For HfNi4As2 (P4_2/mnm) I looked for the share of As replaced by P that gives a lattice parameter a of 6.940 Å, accepting a deviation of up to 0.009 Å. The calculations were done with PET-OMat-S in UPET. Runs are available only at 0, 25, 50, 75 and 100 %.

At 0 % the result is 7.044 Å.

The first run was at the end of the setting range, and its value was too high. With only one direction left, I moved to 50 %, which gave 6.997 Å.

Closer, but still short of the target. Going further, to 75 %, gives 6.964 Å.

A straight line through the last two runs reaches the target at about 93 %. The nearest available setting is 100 %, which gives 6.921 Å.

I found no setting that works. 75 % and 100 % are adjacent settings whose results bracket 6.940 Å, yet both miss it by more than the tolerance. The nearer one is 100 %, at 6.921 Å. Linear interpolation puts the target at roughly 89 %.